Search over biaxial strain in the (110) plane for a target minimum direct gap in InAlSb2 (P-4m2)

Objective: a minimum direct gap of 0.34 eV ± 0.01 eV for InAlSb2 (P-4m2), reached by adjusting the biaxial strain in the (110) plane. Method: revPBE, run in PySCF. The crystal structures were relaxed with PBEsol beforehand. The available settings are limited to -1, 0, +1 and +2 %, and no runs are possible in between.

Run 1 at 0 %: 0.59 eV. The result lies above the target. A second run at +2 % is made to find the direction and yields 0.34 eV. That meets the target of 0.34 eV within the set tolerance, so no further runs are needed.